### Finding the biaxial strain in the (11-20) plane at which ScAuGe (P6_3mc) reaches a target volume per atom

This section determines which biaxial strain in the (11-20) plane brings the volume per atom of ScAuGe (P6_3mc) to 18.55 Å³ within 0.03 Å³, using PET-OMAD-S in UPET 0.3.1. Calculations are available only at 0, +1, +2 and +3 %.

At +3 %, the starting point, the value is 18.72 Å³. It is known that stretching a crystal usually gives it more volume. Given a result that is too high, the search continued with +1 %, which gave 18.35 Å³. From a linear estimate through the last two points, the target lies at about +2.1 %. The next run therefore uses +2 % and gives 18.54 Å³. This lies within the tolerance, and the search ends after three runs.

All runs described in this section are collected in the following table, in the order in which they were performed.

```
strain (%)  volume per atom (Å³)
3                          18.72
1                          18.35
2                          18.54
```